The task is to find the biaxial strain in the (010) plane that brings the effective electron mass of WGeO4 (Pnna) to 2.3 mₑ, within 0.1 mₑ. Calculations with r2SCAN in VASP 6.6.1 answer it. We restrict the search to -1, -0.5, 0 and +0.5 %, since the setup allows runs at these settings only.

At -1 %, the first calculation yields 1.5 mₑ.

Because the first run starts at the end of the available range and falls short of the target, the search continues only on the remaining side. Setting -0.5 % follows and yields 1.7 mₑ.

We move in the right direction but fall short, so the next run is at 0 %, further on. It yields 2.0 mₑ.

By a linear estimate, the target lies at about +0.50 %. The run at +0.5 %, the nearest available setting, gives 2.3 mₑ.

This is within the tolerance, so the search ends.